Searching over the biaxial strain in the (11-20) plane to reach a target product of resistivity and mean free path for MgB2 (P6/mmm)

For MgB2 (P6/mmm), we looked for the biaxial strain in the (11-20) plane at which the product of resistivity and mean free path was 8.804 ×10⁻¹⁶ Ω m², give or take 0.020 ×10⁻¹⁶ Ω m². We ran r2SCAN in the unnamed plane-wave code at one setting after another. We restricted ourselves to -2.4, -1.6, -0.8 and 0 %, because no calculations could be carried out at any other setting.

We started at 0 % and got 9.266 ×10⁻¹⁶ Ω m².

We had started at one end of the range, and the result there was already too high. Because no setting lay further out on that side, the search could only continue in the other direction. The next run used -1.6 % and returned 8.951 ×10⁻¹⁶ Ω m².

We drew a straight line through the last two results. It crossed the target at about -2.35 %, so we ran the nearest available setting, -2.4 %, and got 8.816 ×10⁻¹⁶ Ω m².

The value lay within the tolerance, and the search was complete after three runs.